The mean nearest-neighbour distance of ZnS (zinc blende) is to be brought to 2.314 Å, within 0.001 Å, by choosing the strain along [111] under uniaxial stress. PBEsol calculations in VASP are used. The possible settings are -0.75, 0, +0.75 and +1.5 %. Values between them were not calculated.

The search starts at 0 %. This gives 2.320 Å.

The result so far was too high. Since stretching a crystal usually moves its atoms apart, the next run used −0.75 %. It gave 2.314 Å.

The value is within the tolerance of the target, so the search stopped.